## Search over strain along [110] under uniaxial stress for the target minimum direct gap of KTaO3 (cubic perovskite)

Runs with WC in Quantum ESPRESSO determine at which strain along [110] under uniaxial stress the minimum direct gap of KTaO3 (cubic perovskite) equals 2.69 eV, within 0.01 eV. A relaxation with r2SCAN precedes these calculations and supplies the crystal structures. We can run calculations only at 0, +0.5, +1 and +1.5 %.

A first run at 0 % returns 2.75 eV. The first run uses a setting at the end of the available range and gives a value that is too high. Only settings on one side remain, so the next run uses +0.5 %, which gives 2.72 eV.

A linear estimate from the last two runs puts the target near +1.00 %. We run at +1 %, the closest available setting, and obtain 2.69 eV. The result matches the target of 2.69 eV within the tolerance, and the search stops after three runs.